To find which of 8 crystals that contain germanium reached an elastic constant C44 of 4.8 GPa, within 0.7 GPa, candidates were calculated singly with PBE+D3(BJ) in GPAW.

For each candidate, the volume per atom was known from previous calculations. These values are collected in the following table.

```
candidate           volume per atom (Å³)
GeSeS (P-3m1)                      20.78
ZnGeBr6 (R3)                       27.63
Ge2P2Te (P-3m1)                    22.60
Ge2CO2 (I-4m2)                     12.26
NaGe3 (Cu3Au type)                 18.84
Si4GeC7 (P-6)                      12.98
GeSeS (P6_3mc)                     20.78
GeSnSe4 (P-3m1)                    23.41
```

The choice of candidates drew on a pattern seen earlier in crystals that contain germanium: where the volume per atom was larger, the elastic constant C44 was mostly lower.

The first candidate was GeSnSe4, with an elastic constant C44 of 10.5 GPa. Since the value was above the target, ZnGeBr6 was tried next, with a larger volume per atom of 27.63 Å³. The result was 4.7 GPa. The match was close enough to 4.8 GPa, and the search among the crystals ended with this one.